A crystal with a mean nearest-neighbour distance of 2.350 Å, within 0.030 Å, was searched for among 9 crystals of space group P3m1. To this end, the mean nearest-neighbour distance was computed with VASP, using PBE, for one candidate at a time.

The mean atomic mass of each candidate, which is already known, is listed in the following table.

```
candidate    mean atomic mass (u)
Mg2CdHg3O6                  71.57
Al2Ga4As3P3                 54.21
V2WCN2                      54.29
Ag2AuSb                    133.62
BeNiO2                      24.93
BaAl2SiPb                   85.32
FePdPt                     119.12
Zn2BeHgS4                   58.58
SrGaGeH                     57.75
```

For crystals of space group P3m1, earlier results indicate that the mean nearest-neighbour distance is mostly larger when the mean atomic mass is higher. This relation was applied in selecting the candidates.

1. Initially, BaAl2SiPb was calculated, and its mean nearest-neighbour distance was found to be 2.771 Å.
2. This result is too high, so a crystal with a lower mean atomic mass was chosen next: Al2Ga4As3P3, whose mean atomic mass is 54.21 u. It gave 2.421 Å.
3. The result lay above the target. Accordingly, a candidate with a lower mean atomic mass was selected, namely BeNiO2 (24.93 u), which gave 1.724 Å.

The search did not yield the wanted crystal. According to the rule followed and the results collected, its mean atomic mass should lie between 24.93 u and 54.21 u. No candidate that remains untried has a mean atomic mass in this interval. The closest result was obtained for Al2Ga4As3P3, for which 2.421 Å was computed.